Tuning the Debye temperature of ZnS (wurtzite) by pressure

The question is at which pressure the Debye temperature of ZnS (wurtzite) equals 355.52 K, to within 0.60 K. It is answered by PET-OMAD-S calculations carried out in UPET 0.3.1. Runs are available only at the following settings: 0, 2.5, 5 and 7.5 GPa.

At 0 GPa, the calculated value is 358.16 K. First run: boundary setting, value too high. Consequently only one direction is open. The next run, with 5 GPa, returns 348.60 K. A straight line through the last two runs reaches the target at about 1.4 GPa. The nearest available setting is 2.5 GPa, which gives 355.59 K. The search is terminated: the tolerance is satisfied after three runs.